Searching over the share of I replaced by Cl for a chosen mean nearest-neighbour distance of K2Na2I2O (I4/mmm)

Using MACE-MPA-0 in MACE, I searched for the share of I replaced by Cl at which K2Na2I2O (I4/mmm) has a mean nearest-neighbour distance of 2.462 Å, within 0.008 Å. Keep in mind that calculations could only be done for 0, 25, 50, 75 and 100 %.

A first run at 75 % yields 2.497 Å.

That is too high, and one run doesn't show which way to go, so the second run is at 100 %. It gives 2.457 Å.

With that, the target is met within tolerance and no further runs are needed.